## Finding a crystal with a given minimum optical phonon frequency among crystals of space group I4mm

The task is to find, among 11 crystals of space group I4mm, a crystal whose minimum optical phonon frequency is 61.25 cm⁻¹. A deviation of 4.00 cm⁻¹ is allowed. The calculations use PET-OMat-S in UPET, one crystal after another.

The table lists the bulk modulus for each candidate. These values come from earlier calculations.

\begin{tabular}{lr}
\hline
candidate & bulk modulus (GPa) \\
\hline
HfTiNbN3 & 259.5 \\
Al6CuIrMo & 105.7 \\
NbVWSi6 & 178.2 \\
VW2Si3Ge3 & 175.4 \\
HfTi3CrN5 & 250.9 \\
BaGa3Cu & 50.0 \\
AlWMo & 190.7 \\
CoNiPt & 191.2 \\
Ti2NbCN2 & 260.6 \\
Cs2NiBrCl5 & 11.3 \\
ZrTi2CN2 & 245.2 \\
\hline
\end{tabular}

Among crystals of space group I4mm, a higher bulk modulus mostly goes with a higher minimum optical phonon frequency. This is known from earlier results, and it guides our choice.

First we calculate NbVWSi6. This gives 118.86 cm⁻¹.

The value is above the target. The next candidate should have a lower bulk modulus. We take BaGa3Cu, whose bulk modulus is 50.0 GPa. The result is 70.85 cm⁻¹.

The last two results define a straight line. On it, the target falls at a bulk modulus of about 24.4 GPa. Cs2NiBrCl5 comes closest, with 11.3 GPa, and gives 44.21 cm⁻¹.

Summary of the search. Lower bound on the bulk modulus: 11.3 GPa. Upper bound: 50.0 GPa. Both bounds follow from the results so far and the search rule. Untried candidates in this range: none. Closest result: BaGa3Cu, with 70.85 cm⁻¹.